Using VASP 6.6.1 and PBE+D3(BJ), a series of runs was performed on MgSn5O6 (P4mm) to locate the biaxial strain in the (001) plane at which its density equals 5.648 g/cm³ within 0.006 g/cm³. Results can be obtained at -0.8, 0, +0.8 and +1.6 %, but not at intermediate or further settings.

A first calculation at 0 % gives a value of 5.694 g/cm³. So far the value is too high. It is known that stretching a crystal usually lowers its density. The search therefore continues with +0.8 %, and the result is 5.651 g/cm³. The result is within the tolerance, so no further runs are needed. The search required two runs in total.